To find where the volume per atom of AlN (wurtzite) comes to 9.3 Å³, within 0.2 Å³, we vary the share of Al replaced by B and calculate each setting with PET-OMAD-S in UPET 0.3.1. Each candidate setting must come from this list: 0, 25, 50, 75 and 100 %.

The first run, at 75 %, gives 7.0 Å³. That is too low, and one run does not show which way to go, so we try 25 %. It gives 9.3 Å³. That is within the tolerance, so the search stops here.